We want to know at which biaxial strain in the (001) plane the minimum direct gap of K2PtBr6 (P4/mnc) reaches 2.30 eV, within 0.01 eV. We answer this with HSE06@PBE calculations in GPAW 26.7.0. Before these calculations, all structures were relaxed with a different method, PBEsol. Runs are available at 0, +0.75, +1.5 and +2.25 % and at no other settings.

We begin at 0 % and obtain 2.42 eV. With the first run at a limit of the range and its value too high, the remaining choices all lie on one side. The run at +0.75 % yields 2.38 eV. A straight line through the last two runs reaches the target at about +2.25 %. The nearest available setting is +2.25 %, which gives 2.30 eV. The result is close enough to the target of 2.30 eV, and no further runs are needed.